The aim here is to identify, among 14 crystals of space group I4/mcm, a crystal whose Sommerfeld coefficient equals 7.8 mJ/(K²·mol of atoms) within 0.3 mJ/(K²·mol of atoms). Candidates are calculated one after another with PBEsol+DMFT in w2dynamics 1.1.5 on the bands of Quantum ESPRESSO 7.5. The geometries were not optimised in this step, having previously been relaxed with r2SCAN. The calculations assume a paramagnet at 600 K. Previous calculations supply the following values of the maximum instantaneous d-shell moment for the candidates.

\begin{tabular}{lr}
\hline
candidate & max. instantaneous moment of a d shell (μB) \\
\hline
Al5Co & 1.32 \\
Mn2C & 2.26 \\
Ta2Co & 1.43 \\
VMo4Si2Ge & 1.85 \\
Al5Ni & 0.97 \\
CoPb2 & 1.48 \\
Al2Ni & 0.95 \\
VCdO3 & 1.58 \\
CoSn2 & 1.39 \\
Pd2B & 0.81 \\
Hf2Co & 1.43 \\
Co2B & 1.49 \\
Ti2Ni & 1.68 \\
SrRuO3 & 1.85 \\
\hline
\end{tabular}

Among crystals of space group I4/mcm, a larger maximum instantaneous d-shell moment has in earlier results mostly gone together with a larger Sommerfeld coefficient. The search draws on this tendency.

Hf2Co is calculated first and gives 2.8 mJ/(K²·mol of atoms). To raise the result, the search moves to a larger maximum instantaneous d-shell moment, selecting SrRuO3 (1.85 μB). The value obtained is 7.8 mJ/(K²·mol of atoms). This crystal is therefore the one sought, and the search ends.